For Fe2CoAu (P4/mmm), we look for the biaxial strain in the (110) plane that gives a density of states near the Fermi level of 0.92 states/eV per atom, to within 0.01 states/eV per atom. Each run is a PBEsol calculation in GPAW. Before these calculations, the structures were relaxed with a different method, PBE. Only the settings -4.5, -3, -1.5 and 0 % are open to calculation, and no values in between can be tried.

The search opens with a run at 0 %, which gives 1.00 states/eV per atom. Starting at an end of the range gave a value that was too high. That leaves a single direction to search in, and the next choice is −1.5 %. It yields 0.96 states/eV per atom. By a straight-line estimate from the two latest runs, we need about −3.0 %. The closest setting is −3 %, which gives 0.92 states/eV per atom. This is within the tolerance, and the search ends here after three runs.